For BaTiO3 (cubic perovskite), we search for the share of Ba replaced by Ca that brings the volume per atom to 12.745 Å³ within 0.070 Å³. Each run is a PBE calculation in Quantum ESPRESSO. The choice is limited to 0, 25, 50, 75 and 100 %. Runs at other settings are not possible.

The search begins at 75 %, with a result of 12.052 Å³. Since the result is too low and the direction is not yet known, a second run follows at 25 %, giving 12.729 Å³. That is close enough to the target of 12.745 Å³, and the search stops after two runs.